Target: a minimum direct gap of 2.871 eV for BN (zinc blende), within 0.002 eV. The thickness of a film with (110) faces is varied. Runs use LDA in VASP. Relaxation of the structures was done earlier, with PBE. Runs are available only at 5.1, 7.7, 10.3 and 12.8 Å.

Starting at 7.7 Å gives 2.907 eV.

Too high. A second run at 10.3 Å shows which way to go. It gives 2.871 eV.

This is within the tolerance. The search ends.